We want to find the biaxial strain in the (001) plane at which MnS2 (Pnma) has a mean nearest-neighbour distance of 2.2615 Å, allowing 0.0010 Å either way. Each run is a calculation with PBEsol in Quantum ESPRESSO 7.5. Runs are available at -0.8, 0, +0.8 and +1.6 % and at no other settings.

A first calculation at 0 % yields 2.2457 Å. A value that is too low can be corrected with some basic physics: stretching a crystal usually moves its atoms apart. So we move to +1.6 %. This gives 2.2622 Å. This result is close enough to the target, so the search stops after two runs.